# Search for a target minimum direct gap among crystals that contain aluminium

Among 12 crystals that contain aluminium, one with a minimum direct gap of 2.57 eV within 0.10 eV is sought. Candidates are calculated one after another using revTPSS in VASP 6.6.1. The geometries used here come from an earlier relaxation with r2SCAN. For each candidate, the mean atomic mass is available in advance:

```
candidate    structure  mean atomic mass (u)
LiTi2AlO6         Pmm2                    23
Sc5AlInN7           Cm                    33
LiAlSn2O6         Pmm2                    37
AlIn2SbP2        I-4m2                    73
Al3Ga2InAs6         Pm                    65
LuSc2AlN4        I-4m2                    43
AlGaInAs3           Cm                    73
AlIn3Sb4          Amm2                   107
AlIn3O6             R3                    47
AlFe2BiO6           R3                    44
AlGa2SbAs2        Imm2                    73
AlP           wurtzite                    29
```

Earlier calculations on crystals that contain aluminium indicate that mean atomic mass and minimum direct gap mostly move in opposite directions: a higher mean atomic mass usually accompanies a smaller minimum direct gap. The candidates are chosen accordingly. The initial calculation, for AlFe2BiO6, yields 0.86 eV. This is too low, so a crystal with a lower mean atomic mass is taken next: AlP, whose mean atomic mass is 29 u. It gives 2.63 eV. This crystal is therefore the one sought, and the search ends.